Selecting a crystal by change in volume per atom from a set of oxygen-doped crystals

The task is to pick from 16 oxygen-doped crystals the one whose change in volume per atom comes within 0.10 % of −2.12 %. Calculations with PBEsol in VASP are run for one candidate at a time. Earlier calculations give the distance to the site's neighbours of each candidate, as listed in the table below.

| candidate | crystal structure | defect | mean distance to neighbours (Å) |
|---|---|---|---|
| Al3Ga3PN5 | P3m1 | O-doped, cell of 36 atoms | 2.03 |
| Sc2AlInN4 | I4/mmm | O-doped, cell of 32 atoms | 2.28 |
| ZrCdN2 | R-3m | O-doped, cell of 28 atoms | 2.41 |
| AlIn3N4 | R3m | O-doped, cell of 32 atoms | 2.19 |
| AlB5N6 | R3 | O-doped, cell of 48 atoms | 1.57 |
| ScCrC2 | P6_3/mmc | O-doped, cell of 32 atoms | 2.06 |
| Zr2HfN3 | P-3m1 | O-doped, cell of 24 atoms | 2.33 |
| Hf2HC | R-3m | O-doped, cell of 28 atoms | 2.24 |
| YScInN3 | Imm2 | O-doped, cell of 30 atoms | 2.39 |
| B6PN5 | R3 | O-doped, cell of 48 atoms | 1.70 |
| AlGa3PN3 | P3m1 | O-doped, cell of 32 atoms | 2.05 |
| Al2GaBP3N | Amm2 | O-doped, cell of 32 atoms | 2.13 |
| K2BrCl | R-3m | O-doped, cell of 28 atoms | 2.97 |
| InAs | wurtzite | O-doped, cell of 36 atoms | 2.32 |
| NbN | WC type | O-doped, cell of 36 atoms | 2.24 |
| BN | wurtzite | O-doped, −0.75% biaxial strain in the (0001) plane, cell of 36 atoms | 1.65 |

For oxygen-doped crystals, earlier results indicate that distance to the site's neighbours and change in volume per atom mostly run against each other. A larger distance to the site's neighbours tends to mean a smaller value of change in volume per atom, and we let this steer the search.

The first candidate is O-doped Al2GaBP3N, and its change in volume per atom comes out as 1.09 %. The value lies above the target, so the next candidate should have a larger distance to the site's neighbours. We take O-doped K2BrCl, with 2.97 Å, and obtain −2.18 %. We have therefore found the crystal we were looking for, after two runs in total.